## Matching a required volume per atom within crystals of space group R-3m

Among 14 crystals of space group R-3m, a crystal with a volume per atom of 16.7 Å³ (tolerance 0.8 Å³) is sought. Candidates are calculated one after the other with PBEsol using the unnamed plane-wave code.

The mean atomic mass of each candidate is already known and is listed below.

```
candidate	mean atomic mass (u)
Li2Si	14.0
MoS2	53.4
AlNi3	50.8
Li4SO	12.6
ZrTiN2	41.8
GeCN2	28.2
Pb	207.2
CrAgO2	48.0
Sn	118.7
FeAgO2	48.9
LiAuBr2	90.9
Co7W6	116.6
Y	88.9
PtTe	161.3
```

In earlier results for crystals of space group R-3m, the mean atomic mass and the volume per atom mostly rise together: a higher mean atomic mass is accompanied by a larger volume per atom. The choice of candidates follows this trend.

For Sn, the first candidate, a volume per atom of 26.6 Å³ is calculated. As the value lies above the target, ZrTiN2 is selected, having a lower mean atomic mass of 41.8 u. It gives 10.6 Å³. A straight line through the last two results puts the target at a mean atomic mass of about 71.1 u. Of the remaining candidates, MoS2 comes nearest (53.4 u) and gives 17.2 Å³. This is the crystal that was sought, and the search ends after three runs.